Which share of Cu replaced by Ag gives TaCu3Te2S2 (Cmm2) a lattice parameter a of 8.440 Å, within 0.030 Å? Runs with PET-OMat-S in UPET settle it. Runs are possible only at the following settings: 0, 33.3, 66.7 and 100 %.

At 33.3 % the result is 8.207 Å.

This falls short of the target. To find the direction, a second run is made at 0 %. The result is 7.977 Å.

A straight line through the two latest runs points to about 67 %. The run at 66.7 %, closest to it, gives 8.427 Å.

The result lies within the tolerance, so no further run is needed.